## Zn2TeS (R3m): setting the band gap through the choice of strain along [0001] under uniaxial stress

The aim was a band gap of 0.164 eV for Zn2TeS (R3m), to within 0.006 eV, by adjusting the strain along [0001] under uniaxial stress. The calculations used PBE in VASP. Calculations can only be run at the following settings: 0, +0.75, +1.5 and +2.25 %.

At 0 %, the calculation gives 0.285 eV. Since the starting point was an extreme setting and the result was too high, the search can only move in one direction. The next candidate is +0.75 %, and it yields 0.247 eV. Linearly, the target would be reached at about +2.39 %. The nearest setting available is +2.25 %, and it yields 0.164 eV. This meets the target within the tolerance. The search is complete after three runs.

All of the runs discussed so far are collected in the following table, in the sequence in which they were performed.

| strain (%) | band gap (eV) |
|---|---|
| 0 | 0.285 |
| 0.75 | 0.247 |
| 2.25 | 0.164 |